At which biaxial strain in the (0001) plane does the volume per atom of LiAlO2 (R-3m) come to 8.21 Å³, within 0.01 Å³? I used PBEsol calculations in Quantum ESPRESSO to find out. The answer has to come from runs at -1, -0.5, 0, +0.5 and +1 %, as I cannot run at any other setting.

I started at 0 %, which gives 8.06 Å³. So far the value is too low. Since stretching a crystal usually gives it more volume, I moved to +0.5 %, which gives 8.14 Å³. A straight line through the last two runs reaches the target at about +0.94 %. The nearest setting available is +1 %, which gives 8.21 Å³. I accepted this value, since it lies within the tolerance, and made no further runs.